The aim is to set the biaxial strain in the (001) plane so that BaSe (rock salt) reaches a volume per atom of 35.110 Å³, to within 0.060 Å³. Calculations with PBEsol in GPAW are used for this. Only a fixed set of settings is allowed: -1, -0.5, 0, +0.5 and +1 %.

We start at 0 %. The result is 35.373 Å³. So far the value is too high. Since stretching a crystal usually gives it more volume, the search moves to -1 %. The result is 34.766 Å³.

On a straight line through the last two results, the target lies at about -0.43 %. At -0.5 %, the nearest available setting, we get 35.069 Å³. The result falls within the tolerance. No further runs are needed.